The pressure at which the density of BiSbSe3 (R3m) equals 7.862 g/cm³, to within 0.040 g/cm³, is found by calculations in SIESTA with vdW-DF-cx. Only the following settings are available for calculation: 0, 2, 4 and 8 GPa.

The first run, at 0 GPa, gives 7.066 g/cm³. With the value too low, the next setting is chosen on the side indicated by physics: pressure raises the density. This gives 2 GPa, with the result 7.293 g/cm³. Fitting a straight line to the last two runs gives roughly 7.0 GPa. The closest setting is 8 GPa, where the value is 7.859 g/cm³. The deviation from the target 7.862 g/cm³ is within the tolerance. The search ends here.